Using VASP 6.6.1 at the RPBE level, we search for the biaxial strain in the (010) plane that brings the density of MgGeN2 (P2_1/c) to 3.922 g/cm³ within 0.009 g/cm³. Within this study, simulations are restricted to -2, -1, 0, +1 and +2 %.

Starting from 0 %, the result is 3.942 g/cm³.

At this stage the result is too high. It is known that stretching a crystal usually lowers its density. The search therefore moves to +2 %, which yields 3.856 g/cm³.

The results at 0 % and +2 % bracket the target. At +1 %, between them, the value is 3.899 g/cm³.

For the target of 3.922 g/cm³, the two neighbouring settings 0 % and +1 % give results on either side, both outside the tolerance. Closest among them is 0 %, with 3.942 g/cm³. Drawing a straight line between the two results gives about +0.5 %.